At which share of Ga replaced by Al does the formation energy of Ga3Tl3TeSe5 (Cm) reach -0.53 eV/atom, within 0.01 eV/atom? Calculations with r2SCAN+D4 in the unnamed code are used to find out. The available settings are limited to 0, 33.3, 66.7 and 100 %.

At 100 %, the first result is -0.55 eV/atom.
Run one used an extreme setting, and its value was too low. That leaves settings on one side only, and 66.7 % comes next, giving -0.53 eV/atom.
Close enough to -0.53 eV/atom, so no further runs are needed.